The task was to find the strain along [001] under uniaxial stress at which the volume per atom of Ti2V2Si3Ge (Pmm2) reached 14.223 Å³, within 0.010 Å³. This was determined with PBE calculations in CP2K 2026.2. Only the settings -3, -1.5, 0, +1.5 and +3 % were available for runs.

Run one was done at 0 % and gave 14.317 Å³. The last result was too high. The next setting, −3 %, was chosen on the side indicated by the fact that stretching a crystal usually gives it more volume. It gave 14.216 Å³. The tolerance was met, and the search ended here.